For LaYIn2O6 (P3m1), the pressure giving a band gap of 2.139 eV within 0.010 eV is sought through r2SCAN calculations in GPAW. We considered exclusively the values 0, 3, 6 and 9 GPa.

Starting from 9 GPa, the result is 2.204 eV.

An initial calculation at the limit of the range gave a value above the target. Only settings in one direction are therefore left, and 6 GPa follows with 2.135 eV. This value is within the tolerance, and the search stops here after two runs.